One of 13 films that contain zirconium is wanted with an electron affinity of 2.1 eV, within 0.1 eV. Candidates are calculated one at a time with PBE, using Quantum ESPRESSO.

Previous calculations supply the starting point here, namely the band gap of each candidate:

```json
[
  {"candidate": "ZrHfO4(110)", "crystal structure": "I4_1/a", "film": "3.6 Å", "band gap (eV)": 3.7},
  {"candidate": "MgZrO3(11-20)", "crystal structure": "R3c", "film": "5.3 Å", "band gap (eV)": 4.1},
  {"candidate": "Zr3VO8(001)", "crystal structure": "Immm", "film": "6.8 Å", "band gap (eV)": 0.3},
  {"candidate": "Zr3Sn2O10(100)", "crystal structure": "–", "film": "9 Å, Sn at the surface", "band gap (eV)": 0.6},
  {"candidate": "ZrHfNi2Sn2(11-20)", "crystal structure": "R3m", "film": "4.3 Å", "band gap (eV)": 0.3},
  {"candidate": "Zr2TiO6(010)", "crystal structure": "–", "film": "8 Å, Ti at the surface", "band gap (eV)": 2.3},
  {"candidate": "ZrTiPb2O6(010)", "crystal structure": "Amm2", "film": "16.1 Å", "band gap (eV)": 2.5},
  {"candidate": "ZrGeO4(100)", "crystal structure": "I-4m2", "film": "3.9 Å", "band gap (eV)": 3.2},
  {"candidate": "BaZrS3(100)", "crystal structure": "Pnma", "film": "10.8 Å", "band gap (eV)": 1.0},
  {"candidate": "Y2ZrCdO6(001)", "crystal structure": "P2_1/c", "film": "5.8 Å", "band gap (eV)": 2.2},
  {"candidate": "Zr2WO6(010)", "crystal structure": "–", "film": "8 Å, W at the surface", "band gap (eV)": 1.5},
  {"candidate": "Sr2ZrHfO6(100)", "crystal structure": "I4/m", "film": "11.6 Å", "band gap (eV)": 3.8},
  {"candidate": "ZrTiO4(010)", "crystal structure": "Pc", "film": "5.0 Å", "band gap (eV)": 3.2}
]
```

Among films that contain zirconium, the band gap and the electron affinity tend to move in opposite directions in earlier results, so a larger band gap points to a smaller electron affinity. This helps decide where to look. To start with, ZrTiPb2O6(010) is calculated and gives 2.8 eV. Being too high, the result points towards a larger band gap, so ZrGeO4(100) is tried next. Its band gap is 3.2 eV, and it yields 4.5 eV. Against expectation, ZrGeO4(100) takes the value away from the target. The band gap alone cannot decide the matter, and the search goes on. Since the value is above the target, the search moves to a crystal with a larger band gap, namely MgZrO3(11-20) (4.1 eV), which gives 2.1 eV. This time the result is 2.1 eV, so MgZrO3(11-20) meets the target after three runs.